The goal is a mean nearest-neighbour distance of 2.0239 Å for NbVN2 (P-6m2), within 0.0040 Å. We vary the thickness of a film with (11-20) faces and calculate with PET-OMat-S in UPET 0.3.1. Calculations are available only at 4.3, 5.7, 7.2 and 8.6 Å.

Run one uses 5.7 Å and gives 1.9902 Å.
Too low so far. With one run, the way is unclear. We test 7.2 Å, which gives 2.0233 Å.
With 2.0233 Å at 7.2 Å, the target of 2.0239 Å is met after two runs.